**How a crystal with a target volume per atom is picked out from crystals that contain beryllium**

Here it is shown how one of 9 crystals that contain beryllium can be found with a volume per atom within 0.30 Å³ of 8.65 Å³. Each calculation is made with PBE in VASP and covers a single candidate. The following table lists the mean atomic mass of each candidate, which is already known.

```
candidate  structure  mean atomic mass (u)
BeS         wurtzite                    21
Be3H2           Fmmm                     6
SmBeB4        P6/mmm                    34
Be3S5          P-43m                    23
BeSi          P4/mmm                    19
MgBe3            R3m                    13
Be3Se2O        P-4m2                    33
BeSe2         I4/mmm                    56
BeTlMo      P6_3/mmc                   103
```

Among crystals that contain beryllium, a higher mean atomic mass has mostly been found together with a larger volume per atom in earlier results. The search is guided by this rule.

The first candidate is BeSe2, for which a volume per atom of 18.73 Å³ is obtained. A lower mean atomic mass should bring the value down, so Be3H2 is chosen, with 6 u. Its result is 8.76 Å³. The crystal that was sought has thus been found.